Search log for BAs (zinc blende): which strain along [111] under uniaxial stress gives a phonon-limited hole mobility at 300 K across the stress of 5094.75 cm²/(V s), with a tolerance of 100.00 cm²/(V s)? Each point is a PBEsol calculation in Quantum ESPRESSO. Mobilities combine HSE06 bands (VASP) with GGA electron–phonon couplings (Quantum ESPRESSO). Available settings for the runs: 0, +1.5, +3 and +4.5 %, and no others.

Run 1, at 0 %, comes out at 2148.60 cm²/(V s).

Since the opening run already used the extreme setting and fell short, the search can only move one way from here. Running +3 % next: 5070.14 cm²/(V s). This meets the tolerance. Search finished.